## Choosing pressure to set the volume per atom of Hf2Ta3C5 (R-3m)

Using PBE in CP2K, I look for the pressure at which Hf2Ta3C5 (R-3m) reaches a volume per atom of 11.36 Å³, within 0.01 Å³. The settings I can compute are limited to 0, 1.5, 3 and 4.5 GPa.

Starting at 0 GPa, I get 11.53 Å³.

The value so far is too high. Since pressure lowers the volume per atom, I moved to 1.5 GPa, which gives 11.47 Å³.

Drawing a straight line through the last two results puts the target near 4.3 GPa. At 4.5 GPa, the nearest setting, I obtain 11.36 Å³.

This meets the target within the tolerance, which ends the search after three runs.

For reference, I give the full list of runs in the order in which they were carried out.

| pressure (GPa) | volume per atom (Å³) |
|---|---|
| 0 | 11.53 |
| 1.5 | 11.47 |
| 4.5 | 11.36 |